The aim is to find, among 11 crystals that contain aluminium, one with an effective electron mass of 0.24 mₑ, to within 0.02 mₑ. Candidates are calculated one after another with LDA, using SIESTA 5.4.2. The minimum direct gap of each candidate is known from earlier calculations:

| candidate | structure | minimum direct gap (eV) |
|---|---|---|
| AlIn2N3 | Imm2 | 0.820 |
| InAlN2 | R-3m | 2.233 |
| YAl3O6 | R3 | 5.221 |
| Y3Al2InN6 | P3m1 | 1.415 |
| HfAl2PbO6 | P4/mmm | 3.032 |
| ScAlSb2O6 | Pmm2 | 1.170 |
| AlGaInAs3 | P3m1 | 0.308 |
| Al3AgAs2Se2 | P-4m2 | 1.142 |
| Al4C3 | R-3m | 1.976 |
| Al2Ga2InAs5 | Cm | 0.786 |
| Al2SeS | R3m | 2.354 |

Earlier results for crystals that contain aluminium show that those with a larger minimum direct gap mostly have a larger effective electron mass. This guides the choice of the next candidate.

First calculated: YAl3O6, giving 0.46 mₑ. Since the value lies above the target, we take HfAl2PbO6, whose minimum direct gap is smaller at 3.032 eV. Its result is 0.49 mₑ. Contrary to the rule of thumb, HfAl2PbO6 lands further from the target. The minimum direct gap is clearly not all that counts. We continue. Since the value lies above the target, we take Al2Ga2InAs5, whose minimum direct gap is smaller at 0.786 eV. Its result is 0.05 mₑ. The linear estimate from the last two results is a minimum direct gap of about 1.756 eV. The closest remaining candidate is Al4C3 (1.976 eV). It gives 0.35 mₑ. A straight line through the last two results puts the target at a minimum direct gap of about 1.540 eV. Of the crystals left, Y3Al2InN6 comes nearest, at 1.415 eV, and gives 0.24 mₑ. This crystal is the one that was looked for, so the search stops here.